We need the biaxial strain in the (11-20) plane that brings the mean nearest-neighbour distance of GeSn (wurtzite) to 2.6969 Å, within 0.0020 Å. Runs are made with PBE in the unnamed code. Results can be obtained only for -1.2, 0, +1.2 and +2.4 %.

Start at 0 %. Result: 2.6869 Å. Current result: too low. From physics, stretching a crystal usually moves its atoms apart. So the search moves to +1.2 %. Result: 2.6972 Å. This falls within the tolerance, and the search is done. Between the runs, the interpolated setting for 2.6969 Å is about +1.17 %.